# Which biaxial strain in the (100) plane gives ZrHf2Ti2N5 (Imm2) the in-plane stress I wanted

Here the goal is an in-plane stress of 8.858 GPa for ZrHf2Ti2N5 (Imm2), to within 1.000 GPa, by adjusting the biaxial strain in the (100) plane. I did the calculations with LDA in SIESTA 5.4.2. My runs are limited to -1.6, -0.8, +0.8 and +1.6 %, with nothing in between.

First I tried -1.6 %. That gives -10.382 GPa.

At this point the value is too low. Since more stretching needs more tensile stress, I moved to +0.8 %, which gave 4.729 GPa.

The straight line through the last two results hits the target around +1.46 %. The closest setting is +1.6 %, and that gives 9.147 GPa.

That falls inside the tolerance, and the search took three runs in total.